This problem asks for the share of In replaced by Ga that brings the transverse speed of sound of In2CdS4 (Ama2) to 2.10 km/s, within 0.02 km/s. Each run is a PET-MAD-S 1.6 calculation in UPET. Only the settings 25, 50, 75 and 100 % are available for the runs.

The initial calculation at 100 % yields 2.30 km/s. The first run, at the extreme setting, gave a value that was too high, which leaves only one direction open. The run at 75 % comes next and yields 2.21 km/s.

Taking the last two runs and assuming a straight line, the target is expected near 44 %. The nearest possible setting is 50 %, and it gives 2.11 km/s. The result agrees with the target of 2.10 km/s within the tolerance, so the search is complete after three runs.